# Dependence of the strain normal to the plane of Co5Si3Ge2 (C2/m) on biaxial strain in the (001) plane

At what biaxial strain in the (001) plane does the strain normal to the plane of Co5Si3Ge2 (C2/m) equal -1.1 % to within 0.1 %? This is determined by MACE-MPA-0 calculations in MACE. Runs can be performed at -1.5, -0.75, +0.75 and +1.5 %, and at no other setting.

Starting at +1.5 %, the result is -1.4 %. It is known that a crystal that is stretched in a plane usually gets thinner across it. With the present value too low, the next run uses +0.75 % and gives -0.7 %. Between the neighbouring settings +0.75 % and +1.5 % the result passes -1.1 %, yet both results lie outside the tolerance. The best available setting is +1.5 %, giving -1.4 %. A linear estimate puts the target at roughly +1.18 %.